Target: an in-plane stress of -4.5 GPa for Si2GeSn3N8 (Pm), to within 0.4 GPa, by varying the biaxial strain in the (010) plane. Calculations were done with PET-OMat-S+D3(BJ) in UPET. Calculations can only be run at the following settings: -1.5, -0.75, +0.75 and +1.5 %.

The first run, at -0.75 %, gives -2.0 GPa.

More stretching needs more tensile stress, as is well established. With the value too high, the search moves to -1.5 % and obtains -4.3 GPa. This is close enough to -4.5 GPa, and the search ends after two runs.